## Search over share of Pt replaced by Zn for a target lattice parameter c in TaPt3 (Pmmn)

Which share of Pt replaced by Zn gives TaPt3 (Pmmn) a lattice parameter c of 4.860 Å, within 0.006 Å? Runs with r2SCAN in VASP are used to find it. Runs are available only at 0, 4.17, 8.33 and 16.67 %.

Run one is at 0 % and gives 4.894 Å. The starting setting was the most extreme one available. Its value exceeded the target. Settings on the far side do not exist, so the search moved the other way. With 8.33 %, the value is 4.843 Å. A straight line through the last two results meets the target near 5.6 %. The run at 4.17 % gives 4.874 Å. No setting meets the target of 4.860 Å. The two neighbouring settings 4.17 % and 8.33 % give results on either side of it. Both miss the tolerance. The best available setting is 4.17 %, which gives 4.874 Å. Linear interpolation puts the target near 6.0 %.